## Which of the crystals of space group R-3m that contain carbon has the required Fermi velocity

Our task is to find, among 11 crystals of space group R-3m that contain carbon, a crystal whose Fermi velocity equals 7.576 ×10⁵ m/s within 0.100 ×10⁵ m/s. Calculations with PBE in GPAW are carried out for one candidate at a time. The structures on which these results rest had been relaxed with PBEsol beforehand.

We have at our disposal the mean atomic mass of each candidate, listed in the table below.

| candidate | mean atomic mass (u) |
|---|---|
| Ti2SiC | 33.96 |
| In2CS | 68.43 |
| ZrTaC2 | 74.05 |
| TiNbC2 | 41.20 |
| TaNbC2 | 74.47 |
| TaSiC2 | 58.26 |
| Tl2CS | 113.21 |
| Ti2CO | 30.94 |
| TaCrC2 | 64.24 |
| LuNbC2 | 72.97 |
| Nb2SiC | 56.48 |

Since earlier results for crystals of space group R-3m that contain carbon show that a higher mean atomic mass mostly accompanies a higher Fermi velocity, we let the mean atomic mass guide the choice. We begin with ZrTaC2, for which the calculation gives 7.301 ×10⁵ m/s. This is too low, so a crystal with a higher mean atomic mass is taken next: TaNbC2, with a mean atomic mass of 74.47 u. It gives 7.526 ×10⁵ m/s. This crystal is therefore the one sought, and the search ends here.